The aim is to find, among 11 films that contain sulfur, one whose work function comes to 4.97 eV, within 0.06 eV. I ran PBEsol in Quantum ESPRESSO 7.5 for one candidate at a time. The table below lists the mean nearest-neighbour distance of each candidate, taken from earlier calculations.

```
candidate	crystal structure	film	mean nearest-neighbour distance (Å)
ZrTiS2(110)	P4mm	4.9 Å	2.469
MgHgS2(110)	P4/mmm	10.7 Å	2.612
OsS2(100)	Pnnm	18.0 Å	2.272
PdS(11-20)	NiAs type	5.4 Å	2.395
NbVS4(010)	Cmmm	8.3 Å	2.278
Ir2SO3(100)	–	9 Å, S at the surface	1.997
Hf2S(10-10)	P6_3/mmc	11.6 Å	2.557
TiS(10-10)	NiAs type	8.3 Å	2.376
Ti3S4(0001)	P6_3/m	6.7 Å	2.328
Sn5Se4S(11-20)	R-3m	6.3 Å	2.730
Hg3TeS2(110)	–	12 Å, Te at the surface	2.532
```

Earlier results show that, among films that contain sulfur, a larger mean nearest-neighbour distance mostly goes with a smaller work function. This guided which candidate I tried next.

The search began with TiS(10-10), which gave a work function of 3.95 eV. That is too low, so I moved to a crystal with a smaller mean nearest-neighbour distance: Ir2SO3(100), at 1.997 Å. It gave 5.38 eV. Since the result was too high, the next candidate needed a larger mean nearest-neighbour distance. I chose OsS2(100), with 2.272 Å, and got 4.95 eV. With this result within the tolerance, the search is over after three runs, and this is the crystal I was after.